The task: among 11 films that contain oxygen, find one whose ionisation energy is 4.3 eV, within 0.2 eV. We run PBE in GPAW for one crystal at a time. From earlier calculations, each candidate has a known mean nearest-neighbour distance. The table collects them.

| candidate | crystal structure | film | mean nearest-neighbour distance (Å) |
|---|---|---|---|
| MgO(001) | rock salt | 17.0 Å | 2.12 |
| K2O(0001) | P-3 | 4.5 Å | 2.63 |
| TiVO4(010) | Cmmm | 6.6 Å | 1.85 |
| Al2CuAgO4(11-20) | P-6m2 | 7.3 Å | 1.88 |
| MgSiO3(10-11) | R-3 | 7.9 Å | 1.79 |
| Si2SnO6(001) | C2/c | 5.1 Å | 1.70 |
| KNa2AuO2(001) | Pnnm | 4.0 Å | 2.17 |
| InCu3O2(100) | P2 | 4.6 Å | 1.93 |
| GeO2(0001) | P3_221 | 5.8 Å | 1.73 |
| TiO2(001) | C2/m | 19.0 Å | 1.87 |
| ZnWO4(001) | P2/c | 7.5 Å | 1.84 |

Among films that contain oxygen, a larger mean nearest-neighbour distance mostly goes with a lower ionisation energy, according to earlier results. That helps us pick the next candidate.

We begin with MgSiO3(10-11) and get 5.5 eV. That is too high. So next we pick a crystal with a larger mean nearest-neighbour distance: InCu3O2(100), at 1.93 Å. It gives 4.4 eV. The search is over after two runs: this crystal is the one we were looking for.